### Searching crystals of space group R-3m for a target minimum direct gap

Which of 12 crystals of space group R-3m has a minimum direct gap of 0.974 eV, within 0.080 eV? You calculate the minimum direct gap for one candidate at a time with revPBE in GPAW 26.7.0. A separate PBEsol relaxation fixed the crystal structures before this step. You start from the known mean atomic masses of the candidates, listed below.

```json
[
  {"candidate": "B6O", "mean atomic mass (u)": 11.6},
  {"candidate": "GaInN2", "mean atomic mass (u)": 53.1},
  {"candidate": "HgPbS2", "mean atomic mass (u)": 118.0},
  {"candidate": "CdPbS2", "mean atomic mass (u)": 95.9},
  {"candidate": "CuScO2", "mean atomic mass (u)": 35.1},
  {"candidate": "RbYS2", "mean atomic mass (u)": 59.6},
  {"candidate": "InAlN2", "mean atomic mass (u)": 42.5},
  {"candidate": "B6P", "mean atomic mass (u)": 13.7},
  {"candidate": "InAgO2", "mean atomic mass (u)": 63.7},
  {"candidate": "CaCN2", "mean atomic mass (u)": 20.0},
  {"candidate": "GaAlN2", "mean atomic mass (u)": 31.2},
  {"candidate": "ScTlSe2", "mean atomic mass (u)": 101.8}
]
```

For crystals of space group R-3m, previous calculations show that mean atomic mass and minimum direct gap mostly move in opposite directions. A higher mean atomic mass thus points to a smaller minimum direct gap, and we choose accordingly.

You start with B6P, which gives 2.520 eV.

To bring the value down, you take InAgO2, with a higher mean atomic mass (63.7 u), and obtain 1.169 eV.

Too high, so you choose CdPbS2, whose mean atomic mass is higher at 95.9 u. The calculation gives 1.194 eV.

With CdPbS2, the value moves the wrong way. The mean atomic mass does not tell the whole story, so you keep searching. To bring the value down, you take ScTlSe2, with a higher mean atomic mass (101.8 u), and obtain 0.996 eV.

The value is close enough to 0.974 eV, so this crystal is the answer.